At which biaxial strain in the (0001) plane does the density of WMoSe4 (P-6m2) reach 8.524 g/cm³, within 0.010 g/cm³? Calculations with GFN1-xTB in tblite answer this. Calculations can be done at 0, +0.5, +1 and +1.5 % and at no other setting.

The search begins at +1.5 %, with a result of 8.305 g/cm³.

It is known that stretching a crystal usually lowers its density. With the current value too low, the search continues at +1 %, which yields 8.376 g/cm³.

A straight line through the two latest results crosses the target near -0.04 %. The closest available setting is 0 %, and it yields 8.520 g/cm³.

The result lies close enough to 8.524 g/cm³, so the search stops after three runs.

The following table gives each of these runs in order of execution.

| strain (%) | density (g/cm³) |
|---|---|
| 1.5 | 8.305 |
| 1 | 8.376 |
| 0 | 8.520 |